Using PBE in CP2K, we search for the thickness of a film with (11-20) faces at which the work function of Ti2BrN (P-6m2) equals 3.468 eV, give or take 0.020 eV. Calculations are available only at 4.6, 6.2, 7.7 and 9.3 Å, so the answer has to be one of these settings.

The search opens with a run at 7.7 Å, which gives 3.652 eV.

Too high so far. Since one run alone does not show which way to go, a second one follows at 4.6 Å, yielding 3.392 eV.

The target lies between the results at 4.6 Å and 7.7 Å, so the next run is at 6.2 Å, between the two. It gives 3.476 eV.

This lies within the tolerance, so 3.468 eV counts as reached after three runs in total.